## Finding the strain along [11-20] under uniaxial stress that gives BP (wurtzite) the wanted maximum zone-centre phonon frequency without LO shift

At which strain along [11-20] under uniaxial stress does the maximum zone-centre phonon frequency without LO shift of BP (wurtzite) reach 815.90 cm⁻¹, within 2.00 cm⁻¹? I answer this question with PBE calculations in GPAW 26.7.0. The settings at which I am able to carry out runs are -3, -1.5, 0, +1.5 and +3 %.

I start with a run at 0 % and obtain 797.88 cm⁻¹. Since the result lies below the target and one run says nothing about the direction, I add a run at -3 %, which gives 832.52 cm⁻¹. A linear estimate based on the last two runs gives about -1.6 %. Since -1.5 % is the nearest setting available, I run it and find 815.95 cm⁻¹. With this I have reached 815.90 cm⁻¹ within the tolerance, after three runs in all.

The following table gives all of these runs in the order in which I made them.

\begin{tabular}{lr}
\hline
strain (\%) & max. phonon at Γ, no LO shift (cm⁻¹) \\
\hline
0 & 797.88 \\
-3 & 832.52 \\
-1.5 & 815.95 \\
\hline
\end{tabular}